Out of 11 films with (010) faces, we want one whose ionisation energy comes to 4.94 eV, with a tolerance of 0.05 eV. The ionisation energy is computed with vdW-DF-C09 in SIESTA, one candidate after another. We did not relax the structures with the same method. They had already been relaxed with PBEsol.

Here are the band gaps of the candidates, all from earlier calculations.

<table>
<tr><th>candidate</th><th>crystal structure</th><th>film</th><th>band gap (eV)</th></tr>
<tr><td>AlInCu2O4(010)</td><td>C2/m</td><td>6.1 Å</td><td>0.53</td></tr>
<tr><td>Ta2O5(010)</td><td>Pmmn</td><td>6.5 Å</td><td>1.77</td></tr>
<tr><td>GaIn2As3(010)</td><td>Cc</td><td>19.0 Å</td><td>0.52</td></tr>
<tr><td>Li3Al2GaO6(010)</td><td>C2/m</td><td>12.8 Å</td><td>3.48</td></tr>
<tr><td>V2CdO6(010)</td><td>C2/m</td><td>3.5 Å</td><td>2.48</td></tr>
<tr><td>GaIn2AsP2(010)</td><td>Imm2</td><td>12.3 Å</td><td>1.01</td></tr>
<tr><td>KCSN(010)</td><td>Pbcm</td><td>16.4 Å</td><td>4.09</td></tr>
<tr><td>Bi4PClO4(010)</td><td>C2/m</td><td>7.7 Å</td><td>1.00</td></tr>
<tr><td>TaNbO5(010)</td><td>Cm</td><td>9.6 Å</td><td>1.96</td></tr>
<tr><td>AlB3PN3(010)</td><td>Cm</td><td>7.0 Å</td><td>0.84</td></tr>
<tr><td>LiHC2O2(010)</td><td>P-1</td><td>14.1 Å</td><td>2.95</td></tr>
</table>

Among films with (010) faces, a larger band gap mostly goes with a higher ionisation energy, according to earlier results. That helps us decide which candidate to try. Our first candidate, V2CdO6(010), gives an ionisation energy of 7.64 eV. The value is above the target, so we go to a smaller band gap. GaIn2As3(010), with 0.52 eV, gives 4.88 eV. A straight line through the last two results puts the target at a band gap of about 0.56 eV. Among the remaining candidates, AlInCu2O4(010) comes nearest (0.53 eV), and it gives 4.96 eV. That matches the target within the tolerance, and the search ends with this crystal.